Target: a mean nearest-neighbour distance of 2.8984 Å, within 0.0300 Å. Candidates: 16 crystals of four elements. Each is calculated in turn with SevenNet-l3i5 in SevenNet.

For each candidate, the mean atomic mass is already known. It is given below.

| candidate | structure | mean atomic mass (u) |
|---|---|---|
| VCo2MoSi2 | P-4m2 | 53 |
| SrCaZr2O6 | P4/mmm | 41 |
| Mg2ScTaO6 | P4/mmm | 37 |
| Ti3Nb3Al2C4 | P3m1 | 44 |
| Zn2GaAgS4 | Pmn2_1 | 55 |
| Sc2MnFeSi2 | P-4m2 | 43 |
| YScAl2O6 | P4/mmm | 28 |
| MgCdSn2Se4 | Cmmm | 86 |
| MgAlCuAs2 | Pmmm | 53 |
| Zr4PdPt3Si4 | Pm | 97 |
| NiCuSe2S2 | P2/m | 57 |
| Zr2HfGeSe8 | P-42m | 89 |
| Y2AlIn2N5 | Imm2 | 50 |
| SrCu3Ru4O12 | Im-3 | 44 |
| LiGeBO4 | I-4 | 22 |
| Ga5Sb2As2P | Imm2 | 77 |

Earlier results cover crystals of four elements. Within this group, the mean nearest-neighbour distance is mostly larger when the mean atomic mass is higher. This trend guides the next choice.

1. The search starts with SrCaZr2O6. The calculated mean nearest-neighbour distance is 2.2578 Å.
2. The value lies below the target. So the next candidate should have a higher mean atomic mass. MgCdSn2Se4 is chosen, at 86 u. Its result is 2.8864 Å.

This crystal is the one sought. The search ends after two runs.